We are looking among 14 crystals of two elements for one with a volume per atom of 10.2 Å³, give or take 0.8 Å³. Candidates are calculated one by one with r2SCAN+rVV10 in VASP 6.6.1. We already have the mean atomic mass for all candidates, as shown in the table.

```
candidate           mean atomic mass (u)
NbP (Cmcm)                          61.9
BAs (CsCl type)                     42.9
NiO (zinc blende)                   37.3
MoS2 (fluorite)                     53.4
GaSb (zinc blende)                  95.7
CsH (CsCl type)                     67.0
ZrC (NiAs type)                     51.6
NdN (rock salt)                     79.1
LaN (CsCl type)                     76.5
TiO (NiAs type)                     31.9
NaI (zinc blende)                   74.9
PbSe (CsCl type)                   143.1
LiF (CsCl type)                     13.0
SnSe2 (P6_3/mmc)                    92.2
```

For crystals of two elements, earlier results point to a trend: the mean atomic mass and the volume per atom mostly rise together. So a higher mean atomic mass suggests a larger volume per atom, and we pick accordingly.

Starting with CsH, we get a volume per atom of 26.6 Å³. The result is above target, so a lower mean atomic mass is called for. LiF has 13.0 u and comes out at 7.8 Å³. Linear estimate from the last two results: a mean atomic mass of about 19.9 u. Among the candidates left, TiO is closest (31.9 u) and gives 9.6 Å³. So this is the one, and the search ends here.